Which of 16 crystals of space group I-42m has a band gap of 4.425 eV, within 0.200 eV? The band gap is calculated with r2SCAN in VASP 6.6.1, one candidate at a time. Before these calculations, the structures were relaxed with a different method, PBEsol.

For all candidates, the mean atomic mass is known in advance. It is given below.

| candidate | mean atomic mass (u) |
|---|---|
| LaLuAl2O6 | 46.4 |
| MgZn3Te4 | 91.4 |
| BaRu2PbO6 | 64.3 |
| ZrHf3O8 | 62.9 |
| ZrZnAg2Se4 | 86.0 |
| In8As7P | 92.1 |
| CdCu2SnSe4 | 84.3 |
| NaAg2SbTe4 | 108.9 |
| MgHg3Te4 | 142.1 |
| CdCu2PbTe4 | 119.6 |
| BaSrZr2O6 | 50.3 |
| Rb3TaO8 | 47.1 |
| NaLaSn2O6 | 49.5 |
| Cu2ZnSnS4 | 54.9 |
| SrMgHf2O6 | 56.5 |
| NaNbAg2Te4 | 105.3 |

The choice follows a trend seen in earlier results for crystals of space group I-42m. Those with a higher mean atomic mass mostly have a smaller band gap. We start with CdCu2SnSe4. The calculated band gap is 0.000 eV. Too low. The next candidate should have a lower mean atomic mass. LaLuAl2O6, at 46.4 u, gives 4.433 eV. This is the crystal that was sought.